# Which of the crystals that contain manganese has the wanted volume per atom: work so far

We are looking for a crystal among 11 crystals that contain manganese whose volume per atom is 9.974 Å³, to within 0.800 Å³. Each candidate is calculated with SCAN in VASP 6.6.1, one after the other. Below is the mean atomic mass of each candidate, which is available before any of the new calculations.

| candidate | mean atomic mass (u) |
|---|---|
| Li2MgMnPd4 (R-3m) | 64.9 |
| MnFeNi9Pd (P4mm) | 62.1 |
| Mn2NiPtSb2 (P-62m) | 101.2 |
| Mn2Ni9Pt (P4/mmm) | 69.4 |
| RbMnSb (P4/nmm) | 87.4 |
| MnIr3 (P6_3/mmc) | 157.9 |
| Ti2MnOs (Heusler) | 85.2 |
| MnFe2Si (Heusler) | 48.7 |
| MnCO3 (R-3c) | 23.0 |
| MnCoNi6 (R-3m) | 58.3 |
| CsMnSb (P4/nmm) | 103.2 |

For crystals that contain manganese, previous results suggest that the mean atomic mass and the volume per atom tend to rise together: a higher mean atomic mass mostly means a larger volume per atom. The search makes use of this.

Our first calculation was for Mn2NiPtSb2. Its volume per atom is 17.333 Å³. Since the value is too high, we picked Mn2Ni9Pt, which has a lower mean atomic mass of 69.4 u. The result is 11.218 Å³. A straight line through the last two results puts the target at a mean atomic mass of about 62.9 u. Of the remaining candidates, MnFeNi9Pd (62.1 u) comes nearest, and it gives 11.068 Å³. That is too high, so the next candidate should have a lower mean atomic mass. We chose MnCoNi6, whose mean atomic mass is 58.3 u, and it gives 10.896 Å³. Too high. We therefore moved to a lower mean atomic mass and took MnFe2Si, with 48.7 u. It yields 10.530 Å³. This crystal is the one we were looking for, so the search stops here.